At which strain along [010] under uniaxial stress does Ge2SiN4 (Pm) have a band gap of 2.97 eV? Tolerance 0.01 eV. Runs use LDA in GPAW 26.7.0. The available settings are -1, 0, +1 and +2 %. Nothing in between can be run.

First run at 0 %: 3.18 eV. Too high. Probe at +1 % to find the direction. It gives 3.08 eV. From a straight line through the last two results: about +2.1 %. Nearest setting, +2 %, gives 2.97 eV. 2.97 eV at +2 %. Close enough to 2.97 eV. Search finished after three runs.